The task is to find, among 12 crystals that contain bismuth, a crystal with a formation energy of -2.573 eV/atom, within 0.090 eV/atom. Candidates are calculated one at a time with vdW-DF-cx in SIESTA 5.4.2. Earlier calculations give the following values of mean nearest-neighbour distance for the candidates.

| candidate | structure | mean nearest-neighbour distance (Å) |
|---|---|---|
| NaBiSe2 | R-3m | 2.991 |
| BiAsTe2 | P3m1 | 2.982 |
| AlBiO3 | R-3c | 2.017 |
| Ga2In2BiAs3 | P3m1 | 2.615 |
| Ge2BiSbSe5 | R3m | 2.798 |
| In2BiSb | P4mm | 3.078 |
| GaInBiCl | P6_3mc | 2.760 |
| BiPTe | P3m1 | 2.864 |
| Ca4Bi2O | I4/mmm | 2.688 |
| GeBiSbS4 | I-4m2 | 2.737 |
| LiNbAlBiO6 | Pm | 1.958 |
| FeRuBi2O6 | C2/m | 2.040 |

The choice of candidates follows a trend seen in earlier results for crystals that contain bismuth, where a larger mean nearest-neighbour distance mostly goes with a higher formation energy.

First, Ca4Bi2O is calculated. Its formation energy is -1.707 eV/atom. The value lies above the target, so FeRuBi2O6, whose mean nearest-neighbour distance is smaller at 2.040 Å, is calculated next. It gives -1.140 eV/atom. Against the rule of thumb, FeRuBi2O6 moved the result away from the target. The mean nearest-neighbour distance is therefore not the only factor, and the search goes on. With the result too high, the search turns to a smaller mean nearest-neighbour distance. LiNbAlBiO6, with 1.958 Å, gives -2.533 eV/atom. The target of -2.573 eV/atom is met by LiNbAlBiO6, at -2.533 eV/atom. The search took three runs.